## Selecting from films that contain iron by net spin moment per atom

The question here is which of the 10 films that contain iron comes to a net spin moment per atom of 1.735 μB, to within 0.060 μB. Calculations are done one candidate at a time, with PBEsol in VASP 6.6.1.

Values of density of states near the Fermi level from earlier calculations are listed for every candidate below.

| candidate | crystal structure | film | DOS within 0.2 eV of the Fermi level (states/eV per atom) |
|---|---|---|---|
| Fe4Ni(010) | Fmmm | 3.9 Å | 1.211 |
| MnFe2Co3Ni(100) | – | 10 Å, Mn at the surface | 1.195 |
| Fe2Ni3(100) | C2/m | 7.2 Å | 1.057 |
| Fe2As(100) | P4/nmm | 3.6 Å | 0.822 |
| SrFe2O3(100) | Cmmm | 7.7 Å | 0.594 |
| FeNi(001) | – | 8 Å, Fe at the surface | 0.907 |
| FeCoNi2B2(110) | Fmm2 | 7.2 Å | 0.904 |
| Fe3Sn(0001) | P6_3/mmc | 8.5 Å | 0.753 |
| Fe2PdRu(110) | P4/mmm | 4.2 Å | 1.527 |
| Mn2Fe5Si7(110) | – | 14 Å, Mn at the surface | 0.481 |

Among films that contain iron, a higher density of states near the Fermi level has mostly gone with a larger net spin moment per atom in earlier results. The search used this as a guide.

Starting with Fe2As(100), the calculated net spin moment per atom is 1.532 μB.

To bring the value up, a candidate with a higher density of states near the Fermi level is needed. FeNi(001), whose density of states near the Fermi level is 0.907 states/eV per atom, gives 1.711 μB.

This crystal meets the target within the tolerance, and the search finished after two runs.